### GaAlAs2 (P3m1): finding the right thickness of a film with (11-20) faces for a target surface energy

Take GaAlAs2 (P3m1). Which thickness of a film with (11-20) faces gives it a surface energy of 0.601 J/m², to within 0.006 J/m²? We'll find out by running r2SCAN in GPAW 26.7.0. The choices are 4, 8, 12 and 16 Å. Those are the only settings we can run.

At 8 Å, the result is 0.701 J/m². That's our starting point.

We're above the target. Which way to move? One run can't say. So we try 4 Å, and get 0.602 J/m². That is inside the tolerance. We end the search after two runs.